## Finding the pressure that sets the mean nearest-neighbour distance of K2Zn3TeN2 (P6/mmm)

The task is to find the pressure at which K2Zn3TeN2 (P6/mmm) has a mean nearest-neighbour distance of 2.2679 Å, within 0.0010 Å. Each trial is an LDA calculation in VASP 6.6.1. The calculations can be carried out only at the following settings: 0, 0.5, 1 and 1.5 GPa.

Starting at 0 GPa, the result is 2.2879 Å. As the current value is too high and pressure usually brings the atoms closer together, the search moves to 0.5 GPa. This gives 2.2774 Å. A straight line through the last two runs reaches the target at about 0.95 GPa. The nearest available setting is 1 GPa, which gives 2.2676 Å. That result is close enough to the target of 2.2679 Å, and the search ends after three runs.